**Pressure required for a given change in volume per atom of Mg2AsBr (R3m)**

The question is which pressure brings the change in volume per atom of Mg2AsBr (R3m) to -8.34 %, within 0.70 %. It is answered by PET-OMat-S calculations carried out with UPET. Runs are available at 2, 4, 6 and 8 GPa and at no intermediate or further settings.

A first run at 4 GPa results in -13.36 %. The result is too low. A second run at 8 GPa is needed to see the direction of the change and gives -20.97 %.

A straight line through the last two runs reaches the target at about 1.4 GPa. The nearest available setting is 2 GPa, which gives -7.87 %. This is sufficiently close to the target of -8.34 %, so the search ends after three runs.